This search looks for the biaxial strain in the (010) plane at which ZrHf3N4 (C2/m) has a density of 12.19 g/cm³, within 0.02 g/cm³. Each run uses PBE in VASP 6.6.1. Runs are available only at -3, -2, -1 and 0 %.

At −2 %, the first run gives 12.34 g/cm³.

The last result was too high. The next setting was chosen on the side indicated by a known effect. That effect is that stretching a crystal usually lowers its density. With 0 %, the value is 12.03 g/cm³.

From a straight line through the last two runs, the target lies at about −1.0 %. At −1 %, the nearest setting, the result is 12.18 g/cm³.

The search finished after three runs. The last result is within the tolerance.